At which biaxial strain in the (001) plane does the in-plane stress of FeCo (CsCl type) come to -4.6 GPa, within 0.6 GPa? This question is answered here with PBE calculations in SIESTA 5.4.2. Only the settings -2, -1, +1 and +2 % were available for the runs.

A first run was made at +1 % and gave 3.8 GPa.

Physics gives a clear hint here: more stretching needs more tensile stress. With the value too high, the next setting to try was -1 %, and it produced -3.0 GPa.

The last step went in the right direction but not far enough, so the next run was made further on at -2 %, which gives -4.8 GPa.

That is within the tolerance, so this run concluded the search.